### Searching crystals that contain titanium for a target formation energy

Among 15 crystals that contain titanium, we search for a formation energy of −0.638 eV/atom, with a tolerance of 0.100 eV/atom. The formation energy is calculated for one candidate after another, with PBEsol in VASP 6.6.1. The following table gives the mean nearest-neighbour distance of every candidate, taken from earlier calculations.

```
candidate               mean nearest-neighbour distance (Å)
HfTiNbN3 (I4mm)                                       2.125
ZrTi3C4 (Pm-3m)                                       2.203
CaMgTi2O6 (I-42m)                                     2.010
TiMnN2 (P6_3/mmc)                                     2.034
TiCo6Si3Ge3 (P-6m2)                                   2.358
Ba2CeTiO6 (P4/mmm)                                    2.205
Ti8Si7Ge (Fmmm)                                       2.612
Ti6O (P-31m)                                          2.071
Ba2ZrTiO6 (Fm-3m)                                     2.170
Ba4HfTi2SnO12 (I4/mmm)                                2.166
Ti2MnSnO6 (R3)                                        1.958
HfTiVN3 (P-3m1)                                       2.117
YTiGe (P4/nmm)                                        2.795
HfTiCd2O6 (R3)                                        2.019
HfTi3Se8 (P-43m)                                      2.608
```

The choice was guided by earlier results for crystals that contain titanium. In that group, those with a larger mean nearest-neighbour distance mostly have a higher formation energy. First we calculate CaMgTi2O6. It gives −3.062 eV/atom. That value is too low. We move to a larger mean nearest-neighbour distance and take HfTi3Se8, whose mean nearest-neighbour distance is 2.608 Å. The result is −0.827 eV/atom. A straight line through the last two results puts the target at a mean nearest-neighbour distance of about 2.659 Å. Of the crystals left, Ti8Si7Ge comes closest, at 2.612 Å. It gives −0.606 eV/atom. Ti8Si7Ge gives −0.606 eV/atom, which is close enough to −0.638 eV/atom. The search is finished after three runs.